The aim is to find which of 17 crystals that contain zinc has a transverse speed of sound of 2.901 km/s to within 0.080 km/s. Candidates are taken one at a time and calculated with PET-OMAD-S in UPET 0.3.1. For each candidate, the volume per atom from earlier calculations is listed here.

| candidate | structure | volume per atom (Å³) |
|---|---|---|
| Na4MgZn3As4 | I-42m | 20.625 |
| Zn2SnPbSb2As2 | Ama2 | 28.469 |
| SrZnCuGe2 | I-4m2 | 18.705 |
| Zn2CdSe3 | P3m1 | 24.224 |
| ZnCdTeSe | Pmm2 | 27.993 |
| ZnHgSe2 | Pmn2_1 | 25.313 |
| Li6ZnCu | P-6m2 | 15.564 |
| MgZnO2 | P4/mmm | 9.550 |
| MgZn3O4 | Pm-3m | 9.631 |
| CaZn2P2 | P-3m1 | 18.501 |
| Ca2ZnWO6 | Fm-3m | 11.976 |
| MgZnTe2 | R3m | 30.597 |
| MgZnW2N4 | Imm2 | 9.726 |
| Zn3CdTeS3 | P3m1 | 22.684 |
| ZnAu3 | Cu3Au type | 16.128 |
| BaZn2P2 | I4/mmm | 20.514 |
| ZnCd4S5 | Cm | 23.518 |

In crystals that contain zinc, as earlier results show, the transverse speed of sound mostly decreases as the volume per atom becomes larger. This served as our guide in the search.

1. The first candidate is ZnCdTeSe, and its transverse speed of sound comes out as 1.794 km/s.
2. The result is below the target. We therefore pick SrZnCuGe2, whose volume per atom is smaller at 18.705 Å³, and obtain 2.326 km/s.
3. The last result falls short, so we go to Li6ZnCu, where the volume per atom is smaller (15.564 Å³). The calculation gives 2.192 km/s.
4. The result for Li6ZnCu moved away from the target, against the rule of thumb, so the volume per atom is not all that counts. We continue the search. To bring the value up, we take MgZn3O4, which has a smaller volume per atom (9.631 Å³). This gives 3.753 km/s.
5. A linear estimate from the last two results gives a volume per atom of about 12.869 Å³. The closest remaining candidate is Ca2ZnWO6, at 11.976 Å³. It gives 2.927 km/s.

This is the crystal we were looking for, so the search ends here.